For BaF2 (fluorite), the aim is a mean nearest-neighbour distance of 2.60 Å, within 0.01 Å. The question is what pressure gets there, and PET-OMAD-S calculations in UPET answer it. Here the choice is restricted: a run can be set up at 0, 2.5, 5, 7.5 and 10 GPa, but nowhere else.

To begin with, a calculation at 2.5 GPa yields 2.63 Å. The result so far is too high, and physics points the way: pressure usually brings the atoms closer together. Moving accordingly to 7.5 GPa gives 2.58 Å. The last two points, joined by a straight line, suggest about 5.5 GPa. Taking the nearest setting, 5 GPa, the result is 2.60 Å. With that, the target of 2.60 Å is met within the tolerance after three runs.